Screening crystals that contain yttrium by density

We searched 17 crystals that contain yttrium for a density of 9.293 g/cm³ (tolerance 0.200 g/cm³), calculating one candidate after another with PET-OMAD-S in UPET. Each candidate's mean atomic mass, already known, is given below.

<table>
<tr><th>candidate</th><th>structure</th><th>mean atomic mass (u)</th></tr>
<tr><td>Y4SbP3</td><td>Pm-3m</td><td>71</td></tr>
<tr><td>YScGa2N4</td><td>Cm</td><td>41</td></tr>
<tr><td>YScInN3</td><td>I4mm</td><td>48</td></tr>
<tr><td>YSc3AlN5</td><td>Cm</td><td>32</td></tr>
<tr><td>YAlN2</td><td>Ima2</td><td>36</td></tr>
<tr><td>Y3CuAu2</td><td>P-3m1</td><td>121</td></tr>
<tr><td>Li2YSbTe2Se2</td><td>P2/m</td><td>80</td></tr>
<tr><td>YRu2Ge2</td><td>I4/mmm</td><td>87</td></tr>
<tr><td>Y3CF5</td><td>P-62m</td><td>42</td></tr>
<tr><td>YScN2</td><td>C2/m</td><td>40</td></tr>
<tr><td>Y4SeS3</td><td>Pm-3m</td><td>66</td></tr>
<tr><td>Cs2YAgBr6</td><td>Fm-3m</td><td>94</td></tr>
<tr><td>Y2AlInN4</td><td>Pmm2</td><td>47</td></tr>
<tr><td>YTi2Ga4</td><td>I4/mmm</td><td>66</td></tr>
<tr><td>YV6Sn6</td><td>P6/mmm</td><td>85</td></tr>
<tr><td>YAlBN3</td><td>P3m1</td><td>28</td></tr>
<tr><td>YB12</td><td>Fm-3m</td><td>17</td></tr>
</table>

Earlier results for crystals that contain yttrium suggest that the density is mostly higher where the mean atomic mass is higher, and the search uses this as a guide.

1. Starting with Li2YSbTe2Se2, we obtain 5.259 g/cm³.
2. The value is too low, so the next candidate, Y3CuAu2, has a higher mean atomic mass (121 u). It yields 9.243 g/cm³.

That identifies the crystal sought, and no further candidates are needed.